At which pressure does the density of Ba2CuS3 (P-6) reach 3.9 g/cm³, within 0.1 g/cm³? Calculations with CHGNet 0.3.0 in the chgnet package are used to answer this. Calculations are available at 0, 1.5, 3 and 6 GPa and at no other settings.

The search opens with a run at 0 GPa, which gives 3.4 g/cm³. It is known that pressure raises the density. Given a value that is too low, the search turns to 1.5 GPa, where the result is 3.6 g/cm³.

A straight line through the last two runs reaches the target at about 3.7 GPa. The nearest available setting is 3 GPa, which gives 3.7 g/cm³. According to a straight line through the two most recent results, the target lies at about 6.0 GPa. Since the nearest setting available is 6 GPa, the next run is made there and gives 4.0 g/cm³. Here the result agrees with the target of 3.9 g/cm³ to within the tolerance, and the search closes after four runs.